## Selecting from crystals of space group Cm by formation energy

The formation energy should be -0.3488 eV/atom, within 0.0400 eV/atom. Candidates: 11 crystals of space group Cm, calculated in turn with PBEsol in Quantum ESPRESSO 7.5.

Candidates with their known mean atomic mass:

| candidate | mean atomic mass (u) |
|---|---|
| KLiAg6Se4 | 84 |
| Ga2Se2S | 66 |
| In2Ag2Sn | 113 |
| YAl4Ga3N8 | 32 |
| TaVMoO8 | 41 |
| Ni2Pt2SiGe | 101 |
| YGaIn4N6 | 58 |
| Al3Ga2BN6 | 26 |
| MgZnCd2S4 | 55 |
| GeSnPb5C5 | 107 |
| AlGaSe3 | 67 |

Among crystals of space group Cm, a higher mean atomic mass has mostly gone with a higher formation energy in earlier results. The search uses this to pick candidates.

Starting with Al3Ga2BN6: -1.0346 eV/atom.

Too low, so a crystal with a higher mean atomic mass is next: MgZnCd2S4 (mean atomic mass 55 u). It gives -0.8577 eV/atom.

Below target. Next is AlGaSe3, with a higher mean atomic mass of 67 u: -0.6138 eV/atom.

Drawing a straight line through the last two results gives about 80 u for the mean atomic mass. Of those left, KLiAg6Se4 (84 u) is nearest: -0.3296 eV/atom.

KLiAg6Se4 meets the target with -0.3296 eV/atom.